We look for a crystal with a formation energy of -3.622 eV/atom, allowing 0.100 eV/atom, among 13 crystals of space group P4/mmm. One candidate at a time is calculated with mBEEF in VASP. For each candidate, the volume per atom is already known from previous calculations:

```
candidate,volume per atom (Å³)
Ta3NbMo4,16.19
TaFePb2O6,12.90
LaLu2YO6,14.83
TaAu3,16.85
NbVMo2,15.28
BaSrTa2O6,13.38
NbAu3,16.93
Al4Ni3Ru,11.99
LaYIn2O6,13.96
Ca2TaFeO6,12.26
LaYAl2O6,10.41
Hf3TiN4,10.93
TaCo2Ru,12.41
```

For crystals of space group P4/mmm, previous results suggest a simple guide: where the volume per atom is larger, the formation energy is mostly higher as well. The candidates are picked with this in mind.

First calculated is LaYIn2O6, and the result is -2.312 eV/atom. That is too high, so the next candidate has a smaller volume per atom: Al4Ni3Ru, with 11.99 Å³. It gives -0.824 eV/atom. Contrary to the rule of thumb, Al4Ni3Ru takes the value further from the target. Clearly the volume per atom is not the only factor, and we go on. Since the result lies above the target, we turn to a crystal with a smaller volume per atom. This is LaYAl2O6, at 10.41 Å³, and it gives -3.563 eV/atom. This crystal meets the target of -3.622 eV/atom, and the search stops after three runs.